There are 10 films with (001) faces that contain copper to choose from. We want one with a density of states near the Fermi level of 0.819 states/eV per atom, give or take 0.030 states/eV per atom. Each candidate is calculated in turn with PBEsol in VASP. Past calculations have worked out the mean nearest-neighbour distance for each of these crystals. The table below collects them.

| candidate | crystal structure | film | mean nearest-neighbour distance (Å) |
|---|---|---|---|
| Co2Ni2Cu(001) | Immm | 6.2 Å | 2.3741 |
| Co3Cu2(001) | C2/m | 3.9 Å | 2.3482 |
| CdCu2O3(001) | – | 7 Å, Cu at the surface | 2.1285 |
| Cu3Pd(001) | – | 14 Å, Pd at the surface | 2.5157 |
| CuAg(001) | C2/m | 4.3 Å | 2.5556 |
| SrCuO2(001) | Cmcm | 5.9 Å | 2.0219 |
| ZnAlCu3(001) | – | 8 Å, Zn at the surface | 2.4534 |
| Cu(001) | fcc | 10.7 Å | 2.5013 |
| CuAgSn(001) | I4/mmm | 12.6 Å | 2.6934 |
| TiCu2(001) | Cmcm | 4.4 Å | 2.5085 |

A rule of thumb guides the next pick. In earlier results for films with (001) faces that contain copper, those with a larger mean nearest-neighbour distance mostly have a lower density of states near the Fermi level.

The search begins with Cu(001). The calculation gives 0.290 states/eV per atom. That falls short. Next is CdCu2O3(001), whose mean nearest-neighbour distance is smaller at 2.1285 Å. The calculation yields 0.828 states/eV per atom. This crystal is the one that was sought, and the search stops.